# Transverse strain of Ni3Sn2Sb2 (C2/m) as a function of strain along [001] under uniaxial stress: locating a target value

The aim is to find the strain along [001] under uniaxial stress at which the transverse strain of Ni3Sn2Sb2 (C2/m) reaches -0.48 %, to within 0.10 %. This is answered with LDA calculations in the unnamed code. It should be borne in mind that the workflow permits runs at -3, -1.5, +1.5 and +3 % alone.

Run one is made at +3 % and gives -0.99 %.

It is known that a crystal that is stretched in one direction usually shrinks across it. With the present value too low, the search therefore moves to +1.5 %, which returns -0.50 %. The target is reached to within tolerance, and the search ends.